# Which of the films that contain magnesium has the band gap we are after

Here is the search for a band gap of 3.16 eV, within 0.10 eV, among 10 films that contain magnesium. Each candidate was calculated in turn with PBEsol in VASP.

The table below collects the mean nearest-neighbour distance of the candidates from earlier calculations.

```
candidate          crystal structure                     film  mean nearest-neighbour distance (Å)
Mg6Te5Se(10-10)                P-3m1                    7.1 Å                                 2.66
Mg2Zn3S5(11-20)                  R3m                    3.9 Å                                 2.28
Mg3Sn(0001)                 P6_3/mmc                   10.4 Å                                 3.09
MgPb(100)                       C2/m                   21.9 Å                                 3.14
MgAl(10-10)                     R-3m                    5.3 Å                                 2.79
MgCd3Te2S2(11-20)                R3m                    6.5 Å                                 2.56
Li2MgPb(0001)               P6_3/mmc                    4.3 Å                                 2.77
MgSnS2(001)                        –  10 Å, Sn at the surface                                 2.58
MgTiO3(001)                     C2/m                    6.4 Å                                 1.90
MgSiAs2(11-20)                     –  10 Å, As at the surface                                 2.36
```

Earlier results for films that contain magnesium show that those with a larger mean nearest-neighbour distance mostly have a smaller band gap, so I used that to guide the choice.

MgSnS2(001) came first and gave 0.62 eV. The value was below the target. Going to a smaller mean nearest-neighbour distance meant MgTiO3(001), at 1.90 Å, which gave 3.08 eV. This one fits, and the search ended after two runs.